This section searches 8 crystals of three elements for a minimum direct gap of 2.276 eV, with a tolerance of 0.030 eV. The minimum direct gap of each candidate is computed in turn with FLEUR at the LDA (VWN) level. Structural relaxation had been carried out beforehand with PBEsol. The table lists the mean atomic mass of the candidates, which is already available.

| candidate | mean atomic mass (u) |
|---|---|
| LiTaTe2 (P6_3/mmc) | 110.77 |
| GaAlN2 (R-3m) | 31.18 |
| ScAlN2 (R-3m) | 24.99 |
| ZnSiO3 (R32) | 28.29 |
| BaTiO3 (Amm2) | 46.64 |
| Na3I2Br (P4/mmm) | 67.11 |
| MgZnO2 (R-3m) | 30.42 |
| RbLaSe2 (R-3m) | 95.58 |

For crystals of three elements, earlier results indicate that the minimum direct gap is mostly smaller when the mean atomic mass is higher. This rule guided the next choice.

The first candidate is LiTaTe2, with a minimum direct gap of 0.989 eV.

Too low a value calls for a lower mean atomic mass. The next candidate, BaTiO3 with 46.64 u, gives 2.403 eV.

Because the result is too high, Na3I2Br is calculated next, as its mean atomic mass of 67.11 u is higher. It gives 2.290 eV.

The search ends here, as this crystal fits the target. In total, three runs were made.